Search for a specified bulk modulus among crystals that contain aluminium

The task is to identify which of 9 crystals that contain aluminium has a bulk modulus of 59 GPa, within 4 GPa. The bulk modulus is calculated for one candidate at a time with PET-OMat-S in UPET. For each candidate, the volume per atom is already known from previous calculations and is listed below.

```
candidate    structure  volume per atom (Å³)
La2AlSi           Amm2                  27.3
Al2Ga6PN7           Cm                  12.4
Sr2Al5Ga3           P2                  22.0
Al6Co2Ni3Cu       Pmm2                  12.1
AlGeP             P3m1                  21.9
ScAlN2           P-4m2                  12.6
AlInCu2Te4         I-4                  29.5
AlGa5Sb3P3          R3                  25.4
ZrHfAlPd         F-43m                  18.7
```

For crystals that contain aluminium, earlier results indicate that the bulk modulus is mostly lower where the volume per atom is larger. This trend is used to select the next candidate. The initial candidate is ScAlN2, which gives 157 GPa. The result lies above the target, so AlGa5Sb3P3 is taken next because of its larger volume per atom of 25.4 Å³. It gives 56 GPa. The crystal sought has thus been found after two runs.